**Searching among crystals of space group P3m1 that contain sulfur for a chosen minimum optical phonon frequency**

We search 11 crystals of space group P3m1 that contain sulfur for one with a minimum optical phonon frequency of 20 cm⁻¹, give or take 1 cm⁻¹, running PBE+D3(BJ) in GPAW for one candidate at a time. For each candidate, the bulk modulus is already known from earlier calculations. The table collects these values.

| candidate | bulk modulus (GPa) |
|---|---|
| HfSnSe3S | 36 |
| In2SeS | 30 |
| Sn2SeS3 | 36 |
| GaInS2 | 33 |
| Ga3InSe2S2 | 32 |
| Ti2SeS3 | 45 |
| Al2SeS | 32 |
| Ga4Te3S | 29 |
| Zr2Se3S | 38 |
| ZrHfSeS3 | 39 |
| Zr2SeS3 | 40 |

Earlier results for crystals of space group P3m1 that contain sulfur show that those with a higher bulk modulus mostly have a higher minimum optical phonon frequency. This guides the choice of candidates.

The calculation for HfSnSe3S, our first pick, gives 25 cm⁻¹.

We need a lower value and turn to GaInS2, with a lower bulk modulus of 33 GPa. It returns 23 cm⁻¹.

The result lies above the target. Next is In2SeS, whose bulk modulus is lower (30 GPa), and it yields 22 cm⁻¹.

Above target, so a lower bulk modulus is next: Ga4Te3S (29 GPa) gives 20 cm⁻¹.

That settles it. This crystal is the one sought, found after four runs.